Task: find the share of Se replaced by S at which the band gap of GaSe (single layer) reaches 2.24 eV, within 0.02 eV. We answer this with LDA calculations in CP2K 2026.2. The available settings are 0, 16.7, 66.7, 83.3 and 100 %. No other values can be used.

We start at 16.7 %. The result is 1.84 eV. The value is too low. We do not yet know the direction. A second run at 0 % gives 1.80 eV. The result moved away from the target. So we turn around and run at 83.3 %. The result is 2.23 eV. This is within the tolerance, so the search ends.